Locating a wanted lattice parameter a among crystals of the Cu3Au type

Calculations with MEAM in LAMMPS 22 Jul 2025 are used to search 10 crystals of the Cu3Au type for one whose lattice parameter a comes to 3.6357 Å, allowing a deviation of 0.0100 Å, with one candidate calculated at a time. The mean atomic mass of each candidate is already known and is listed in the table below.

```
candidate	mean atomic mass (u)
Cu3Pt	96.4
TiCo3	56.2
NiCu3	62.3
TiPd3	91.8
VPt3	159.0
Fe3Ni	56.6
TiPt3	158.3
Cu3Pd	74.3
TiNi3	56.0
Fe3Pt	90.7
```

Among crystals of the Cu3Au type, a higher mean atomic mass has mostly gone together with a larger lattice parameter a in earlier results, which provides a guide for the search.

The search begins with VPt3, whose lattice parameter a comes out as 3.8646 Å. Because the value exceeds the target, TiPd3 is tried next, since its mean atomic mass of 91.8 u is lower. It returns 3.9071 Å. This result for TiPd3 departs from the expected trend and moves away from the target, a sign that other factors besides the mean atomic mass play a part. The search is therefore continued. With the value too high, the next choice is TiNi3, which has a lower mean atomic mass of 56.0 u and gives 3.6331 Å. This crystal is therefore the one that was sought, and the search ends here.